# Searching crystals of space group P6_3/mcm for a given density

Our target is a density of 4.890 g/cm³, within 0.200 g/cm³, among 10 crystals of space group P6_3/mcm. The density is calculated one crystal at a time with LDA in CP2K 2026.2. For each candidate we already know the mean atomic mass, shown in the table below.

```
candidate  mean atomic mass (u)
AlB2N3                    15.10
ScB2N3                    18.10
InB2N3                    29.74
Mn5Si3                    44.87
Zr5GaSn3                  98.00
Ga2InN3                   49.38
Zr5AlSn3                  93.25
Zr5SiSb3                  94.39
Zr5Sb3As                  99.59
B2SbN3                    30.90
```

Among crystals of space group P6_3/mcm, a higher mean atomic mass mostly goes with a higher density, according to earlier results. That helps us pick the next candidate. Our first calculation, for ScB2N3, gives 2.255 g/cm³. Since the result is below the target, we pick Ga2InN3, with a higher mean atomic mass of 49.38 u. Result: 5.024 g/cm³. Close enough to 4.890 g/cm³. This crystal is the one we were after.